The question for Se (P3_121) is this: at which strain along [11-20] under uniaxial stress does its transverse strain come to -0.487 %, within 0.050 %? Calculations with PBE+D3(BJ) in VASP will tell us. In answering this, we are restricted to the settings at which a run can be made, namely -2, -1, +1 and +2 %.

Starting at +1 %, we obtain -0.229 %.

So far the result is too high. Physics tells us that a crystal that is stretched in one direction usually shrinks across it, and following that hint we move to +2 %, where the value comes out at -0.468 %.

This meets the target of -0.487 % within the tolerance, which brings the search to an end.